**Basal-plane thermal expansion coefficient at 300 K among crystals that contain tellurium**

Here the target is a basal-plane thermal expansion coefficient at 300 K of 9.9 ×10⁻⁶/K, within 1.0 ×10⁻⁶/K. There are 14 crystals that contain tellurium to choose from. We work through them one at a time with PET-OMAD-S in UPET. Below is the bulk modulus for each candidate. These values come from earlier calculations.

\begin{tabular}{lrr}
\hline
candidate & structure & bulk modulus (GPa) \\
\hline
KInTe2 & I4/mcm & 18 \\
BeTe & wurtzite & 59 \\
Zn2TeSe & R3m & 54 \\
CsYTe2 & R-3m & 28 \\
LiSbTe2 & R-3m & 30 \\
KNaTe & P4/nmm & 16 \\
ZnTe & wurtzite & 48 \\
MgZnTe2 & P3m1 & 41 \\
Zn2TeS & R3m & 58 \\
Mg2TeS & P3m1 & 42 \\
YTe & WC type & 64 \\
MgTe & wurtzite & 36 \\
NiTe & NiAs type & 108 \\
Zn2CdTeS2 & P3m1 & 59 \\
\hline
\end{tabular}

Earlier results for crystals that contain tellurium show a pattern. Those with a higher bulk modulus mostly have a smaller basal-plane thermal expansion coefficient at 300 K. This guides our choice.

We begin with CsYTe2. It gives 15.6 ×10⁻⁶/K.

Too high. The next candidate should have a higher bulk modulus. We take MgZnTe2 (41 GPa), which gives 14.1 ×10⁻⁶/K.

This is above the target. Next comes ZnTe, whose bulk modulus is higher: 48 GPa. It gives 9.6 ×10⁻⁶/K.

This is the crystal we were looking for.